# The elastic constant C33 of crystals that contain germanium and the selection of a candidate

Among 9 crystals that contain germanium, one was sought whose elastic constant C33 came to 139.62 GPa, to within 8.00 GPa. The candidates were calculated one by one with MACE-MPA-0, using MACE.

The table below lists the volume per atom of the candidates, taken from earlier calculations.

```
candidate          volume per atom (Å³)
In2CdGeO6 (P-6m2)                13.818
HfGeO4 (I-4m2)                   12.614
Ru3Ge (P6_3/mmc)                 14.056
Si2GeC (I-42d)                   15.064
Ni4SiGe3 (R3)                    12.545
HfNiGe5 (P4/mmm)                 18.011
Ge5Sn4Pb (R3m)                   29.858
HfGe2SnO8 (I-4)                  10.637
MgGeBiN (P3m1)                   22.603
```

For crystals that contain germanium, earlier work had found that the elastic constant C33 tended to be lower when the volume per atom was larger. This served as a guide in choosing candidates.

The search began with MgGeBiN, which gave 49.31 GPa. As the value was below the target, HfNiGe5 was calculated next, having a smaller volume per atom, 18.011 Å³. It gave 131.26 GPa. Since the result was too low, the search moved to Si2GeC, a crystal with a smaller volume per atom of 15.064 Å³. Its value was 140.56 GPa. The crystal examined last was accordingly the one being looked for.